# Search over biaxial strain in the (0001) plane for a chosen band gap of K2NaCl3 (P-3m1)

At which biaxial strain in the (0001) plane does the band gap of K2NaCl3 (P-3m1) come to 4.946 eV, within 0.010 eV? This was determined from PBE calculations in CP2K. The available settings are limited to -2.4, -1.2, 0, +1.2 and +2.4 %.

Starting at 0 %, the result is 4.926 eV. The value is below the target. Since a single run does not show which way to go, a second one was made at +1.2 %, giving 4.850 eV.

Since the last step went the wrong way, -2.4 % was used next and gives 4.998 eV. The linear estimate based on the last two points is about -1.1 %. Since -1.2 % is the nearest setting that can be used, it was run next and yields 4.979 eV. Between the adjacent settings -1.2 % and 0 %, the result passes through the target of 4.946 eV, but both values miss it by more than the tolerance. The best available setting is therefore 0 %, with 4.926 eV. A linear estimate puts the crossing at about -0.5 %.